## Which of the crystals that contain boron has the desired density

The aim of this search is to find which of 14 crystals that contain boron has a density of 9.996 g/cm³, within 0.300 g/cm³. The density is calculated with PBEsol in VASP for one candidate at a time.

Each candidate's mean atomic mass is known from the outset and is listed below.

| candidate | structure | mean atomic mass (u) |
|---|---|---|
| SrSc2B2O7 | R32 | 25.9 |
| YCo3B2 | P6/mmm | 47.9 |
| NaAgB2C2 | P-3m1 | 29.4 |
| NdIr3B2 | P6/mmm | 123.8 |
| Al3GaB2N6 | P3m1 | 21.4 |
| WMoB4 | R3m | 53.8 |
| Ga2W2BC | Amm2 | 88.3 |
| AlBN2 | R3m | 16.5 |
| AlAg2BS4 | I-4 | 47.7 |
| Co3PdB2 | Fmm2 | 50.8 |
| Ga3B2P4N | R3m | 36.9 |
| TaNbB2O8 | I-4m2 | 35.3 |
| AlInB2O6 | R-3 | 25.9 |
| Al3B2As2P3 | R3m | 34.5 |

The choice was guided by a trend seen in earlier results for crystals that contain boron, namely that a higher mean atomic mass mostly comes with a higher density.

1. For Al3B2As2P3, the first candidate, the density is 3.245 g/cm³.
2. Since the result lies below the target, the next candidate should have a higher mean atomic mass. This is Ga2W2BC, with 88.3 u, and its calculation gives 11.652 g/cm³.
3. The value exceeds the target, and the search therefore moves to a lower mean atomic mass. For WMoB4, with a mean atomic mass of 53.8 u, the result is 9.881 g/cm³.

With this result the search is complete: this crystal is the one that was looked for, and it took three runs to find it.